### Worked exercise: finding the strain along [010] under uniaxial stress that gives ZrTiN (Cmmm) a chosen volume per atom

The volume per atom of ZrTiN (Cmmm) depends on the strain along [010] under uniaxial stress. We look for the strain along [010] under uniaxial stress at which it equals 13.900 Å³, within 0.010 Å³. All runs use PET-OMAD-S in UPET 0.3.1. The allowed settings are -2, -1, 0, +1 and +2 %, and no others.

We begin at −2 %. The result is 13.672 Å³.

The value so far is too low. We know that stretching a crystal usually gives it more volume. This tells us which side to search. The next setting is 0 %, and it gives 13.819 Å³.

A linear estimate from the last two runs gives about +1.1 %. The nearest setting we can use is +1 %. There the value is 13.893 Å³.

The result agrees with the target 13.900 Å³ within the tolerance. We stop after three runs.